The question is at which strain along [0001] under uniaxial stress the volume per atom of HfCuN2 (P3m1) reaches 11.72 Å³, within 0.01 Å³. Calculations with PBE in VASP 6.6.1 answer it. Calculations are available only at -4.5, -3, -1.5 and 0 %, so the answer must be chosen from these settings.

At 0 %, the starting point, the result is 11.91 Å³.

The value so far is too high. Since stretching a crystal usually gives it more volume, the next run uses -3 %, which gives 11.72 Å³.

The search thus ends at -3 %, with 11.72 Å³ after two runs.